Screening crystals of three elements for a prescribed volume per atom

Which of the 12 crystals of three elements has a volume per atom of 12.30 Å³? A result within 0.70 Å³ is accepted, and the volume per atom is obtained for each candidate separately from PBE calculations in VASP.

For all candidates, the mean atomic mass is known in advance. The values are as follows.

```
candidate,mean atomic mass (u)
Zr3ZnN2 (P-62m),61
MgSnO2 (C2/m),44
AlSi11N15 (Pm),20
Hf3MoSi (Pmmm),132
CaMg3F8 (Cmmm),22
TiMo3Ge8 (Pmmm),76
CdHg2Se3 (I-4m2),125
Al3InN4 (I-42m),31
Be2WN3 (C2/m),41
Ga4AsN3 (Pm),49
Sc2GeSe (P6mm),60
Al2Ga3P5 (I-4m2),42
```

Among crystals of three elements, a higher mean atomic mass has mostly been found to go with a larger volume per atom. The choice of candidates is guided accordingly.

The search is begun with Sc2GeSe, for which 25.70 Å³ is obtained. A value above the target calls for a crystal with a lower mean atomic mass. The choice falls on AlSi11N15 (20 u), which yields 11.02 Å³. The linear estimate from the last two results is a mean atomic mass of about 23 u. Since CaMg3F8, at 22 u, is the closest candidate remaining, it is calculated next, giving 11.20 Å³. As the result is too low, Al3InN4 is taken next, its mean atomic mass of 31 u being higher. The calculation gives 11.79 Å³. The search is concluded here, as this crystal gives the required value.